The biaxial strain in its plane required for a given ionisation energy of Bi3SbTe6 (single layer)

The aim is to establish the biaxial strain in its plane for which the ionisation energy of Bi3SbTe6 (single layer) lies within 0.03 eV of 5.04 eV. To this end, runs at several settings were made with r2SCAN in VASP 6.6.1. All structures used here were first relaxed with PBEsol. The available settings are restricted to -3, -1.5, 0, +1.5 and +3 %, and no intermediate values can be computed.

At 0 %, the starting point, the result is 5.37 eV. As the result is too high and its dependence on the setting is not yet known, a second run is carried out at −1.5 %. The value obtained is 5.21 eV.

A linear estimate from the last two results places the target near −3.1 %. The run is therefore made at −3 %, the closest setting available, and yields 5.03 eV. The result is thus close enough to the target, and the search is complete after three runs.

The table below records each run in the sequence in which it was performed.

```
strain (%)  ionisation energy (eV)
0                             5.37
−1.5                          5.21
−3                            5.03
```